The strain normal to the plane of Si3Ge3N8 (P-6) depends on the biaxial strain in the (0001) plane. The setting at which it reaches 0.342 %, within 0.070 %, is located here by calculations with PET-OMat-S in UPET 0.3.1. It should be understood that results can be obtained solely at -1.6, -0.8, +0.8 and +1.6 %.

A first calculation at +1.6 % yields -0.597 %.

At this stage the result is too low. It is known that a crystal that is stretched in a plane usually gets thinner across it, and the search therefore moves to -0.8 %, where the value is 0.347 %.

This result agrees with the target of 0.342 % within the tolerance, and the search ends after two runs.

An interpolation between the runs places the exact value of 0.342 % at approximately -0.787 %.